**Finding the number of layers at which WTe2 (P6_3/mmc) reaches a target minimum direct gap**

Calculations with HSE06@PBE in GPAW are used to find the number of layers at which the minimum direct gap of WTe2 (P6_3/mmc) equals 1.375 eV within 0.004 eV. Geometries come from a prior relaxation with r2SCAN+rVV10. Only the settings 1, 2, 3 and 4 layers are available for calculation, and no values in between can be run.

The search begins at 3 layers, with a result of 1.385 eV.

Too high, but the direction is not yet clear from a single run. A second run at 4 layers gives 1.374 eV.

This is within the tolerance. The search is complete after two runs.